# Searching among crystals that contain antimony for a given density

With PBE in the unnamed code, the density of 14 crystals that contain antimony is calculated in turn to find one within 0.20 g/cm³ of 1.87 g/cm³.

Each candidate comes with a known mean atomic mass, listed below.

```
candidate	mean atomic mass (u)
Ru3Sb5 (Pm-3m)	114
Li7Sb (R-3m)	21
Ga3Sb (Pmmm)	83
Li3Ga2Sb3 (Pm-3m)	66
Ga4SbP3 (P-4m2)	62
Sn2Sb (P4/nmm)	120
Ge2Sb2O (I4/mmm)	81
CaSb (P6/mmm)	81
NbSb (P4/nmm)	107
YSnSbC2 (P4/mmm)	71
GaIn3Sb2N2 (P3m1)	86
AuSiSb3 (cubic perovskite)	118
NaSb2 (I4/mcm)	89
SbTeS (P4/mmm)	94
```

Among crystals that contain antimony, a higher mean atomic mass mostly goes with a higher density, according to earlier results. The search uses this.

Calculated first, Ru3Sb5 gives 8.68 g/cm³. This is above the target. A candidate with a lower mean atomic mass should help, and Li7Sb has one, at 21 u. Its result is 1.87 g/cm³. This is the crystal that was looked for, and the search ends.